The question is which of 11 crystals of space group Pa-3 has a maximum zone-centre phonon frequency without LO shift of 877.9 cm⁻¹, within 30.0 cm⁻¹. The maximum zone-centre phonon frequency without LO shift is calculated for one candidate at a time with PBEsol in VASP 6.6.1.

Earlier calculations provide mean nearest-neighbour distance for all candidates, as summarised below.

```
candidate  mean nearest-neighbour distance (Å)
RhTe2                                     2.65
HgO2                                      1.77
OsSe2                                     2.47
MgSe2                                     2.49
CuSe2                                     2.42
CdO2                                      1.76
CdTe2                                     2.84
CuBr                                      2.43
GaP                                       2.32
GeO2                                      1.93
ZnO2                                      1.69
```

For crystals of space group Pa-3, earlier results show that a larger mean nearest-neighbour distance mostly goes with a lower maximum zone-centre phonon frequency without LO shift. This was used to guide the choice.

The first candidate is GaP, for which a maximum zone-centre phonon frequency without LO shift of 369.5 cm⁻¹ is obtained.

To bring the result up, ZnO2 was tried, having a smaller mean nearest-neighbour distance of 1.69 Å. It gives 869.8 cm⁻¹.

This is therefore the crystal that was being looked for, with the target of 877.9 cm⁻¹ met within tolerance.